Calculations with r2SCAN in VASP 6.6.1 were used to find at which biaxial strain in the (0001) plane the mean nearest-neighbour distance of SiSn (wurtzite) came to 2.620 Å, within 0.001 Å. The calculations could be set up only at the following settings: 0, +0.75, +1.5 and +2.25 %.

A first run was made at +0.75 %, giving 2.614 Å. The value so far was too low. Since stretching a crystal usually moves its atoms apart, the next run used +2.25 %, which gave 2.623 Å.

The straight line through the two latest points met the target at about +1.75 %. At +1.5 %, the nearest available setting, the result was 2.621 Å. The result matched the target of 2.620 Å within the tolerance, and no further runs were made.